A crystal with the wanted formation energy among crystals of space group P-3m1 that contain chlorine

Which of these 12 crystals of space group P-3m1 that contain chlorine has a formation energy of -1.82 eV/atom, within 0.04 eV/atom? The formation energy is calculated with PET-OMAD-S in UPET 0.3.1, one candidate at a time.

Earlier calculations give the mean nearest-neighbour distance of each candidate, listed below.

```
candidate    mean nearest-neighbour distance (Å)
Cu2AuCl3                                   2.489
Cs2AlCuCl6                                 2.598
Cs3SrPb2Cl9                                3.005
Na2CuCl3                                   2.653
Cs2BrCl                                    3.510
CsRb2Cl3                                   3.376
Cs2GaCuCl6                                 2.628
Cs2ScCuCl6                                 2.707
Cs2InCuCl6                                 2.741
Sc3Si2Cl                                   2.658
Li2AuCl3                                   2.575
Cs2RbCl3                                   3.440
```

Among crystals of space group P-3m1 that contain chlorine, a larger mean nearest-neighbour distance has mostly gone with a lower formation energy in earlier results, and the search uses that as a guide.

Starting with Cu2AuCl3, we get -0.11 eV/atom.

Since that is too high, we pick Cs2BrCl, whose mean nearest-neighbour distance is larger at 3.510 Å. Its result is -1.95 eV/atom.

From the last two results, a straight line suggests a mean nearest-neighbour distance of roughly 3.438 Å. We try Cs2RbCl3 (3.440 Å), the nearest remaining, and get -1.97 eV/atom.

With Cs2RbCl3, the result moved away from the target instead of toward it. The mean nearest-neighbour distance isn't all that counts, so we go on with the search. Since that is too low, we pick CsRb2Cl3, whose mean nearest-neighbour distance is smaller at 3.376 Å. Its result is -1.95 eV/atom.

Going by a linear estimate through the last two results, the target needs a mean nearest-neighbour distance of about 2.960 Å. Next is Cs3SrPb2Cl9, closest at 3.005 Å, which gives -1.80 eV/atom.

This crystal is the one we were after, and the search ends.